## Finding the right formation energy among crystals that contain gallium

We look for a formation energy of -0.895 eV/atom, within 0.070 eV/atom, among 14 crystals that contain gallium. The formation energy is calculated with SevenNet-0 in SevenNet, one candidate at a time.

Here is the mean nearest-neighbour distance of each candidate, as found in earlier calculations.

```
candidate      structure  mean nearest-neighbour distance (Å)
GaInO3               R32                                 2.06
YGaN2              P-4m2                                 2.10
Ga6As5P               Cm                                 2.44
AlGaIn2Cd2O8        C2/m                                 2.05
AlGa2In3Sb6         C222                                 2.76
AlGaIn2As4            Cm                                 2.53
GaInN2              R-3m                                 2.23
GaInSb2             C2/m                                 2.90
Al2Ga2Sb3P            Pm                                 2.53
Sc2AlGa4InO12         P1                                 1.90
AlGaSbAs             R3m                                 2.53
Ga2In2SbAs3           Cm                                 2.59
AlGaIn2AsP3           Cm                                 2.45
GaCuO2          P6_3/mmc                                 1.90
```

Earlier results give us a rule of thumb for crystals that contain gallium. When the mean nearest-neighbour distance is larger, the formation energy is mostly higher too. This guides which candidate we try.

The first candidate is Al2Ga2Sb3P. Its formation energy comes out as -0.212 eV/atom.

The result is too high. We move to a smaller mean nearest-neighbour distance and take GaInN2 (2.23 Å). It gives 0.111 eV/atom.

The rule of thumb fails for GaInN2. Its result is further from the target. Other things matter besides the mean nearest-neighbour distance. We go on. We are above the target. So we look for a smaller mean nearest-neighbour distance. Sc2AlGa4InO12, at 1.90 Å, gives -2.369 eV/atom.

A linear estimate through the last two points gives a mean nearest-neighbour distance of about 2.10 Å. Among the remaining crystals, YGaN2 is nearest (2.10 Å). We get -0.846 eV/atom.

The search is over after four runs: this crystal is the one we were looking for.